**AlIn3P4 (P-43m): mean nearest-neighbour distance against strain along [110] under uniaxial stress**

At what strain along [110] under uniaxial stress does the mean nearest-neighbour distance of AlIn3P4 (P-43m) reach 2.470 Å, within 0.001 Å? To be settled by PET-OMat-S calculations in UPET 0.3.1. The available settings are -1, 0, +1 and +2 %. No runs are possible between or beyond them.

First run at 0 %: 2.468 Å. The result is too low, and stretching a crystal usually moves its atoms apart. Moved to +2 % accordingly, which gives 2.473 Å. From a linear estimate the target lies at about +0.8 %. The run at +1 %, as near as is available, gives 2.470 Å. That meets the target of 2.470 Å within tolerance. No further runs needed.

Each of the runs above appears in the following table, in chronological order.

```
strain (%)  mean nearest-neighbour distance (Å)
0                                         2.468
2                                         2.473
1                                         2.470
```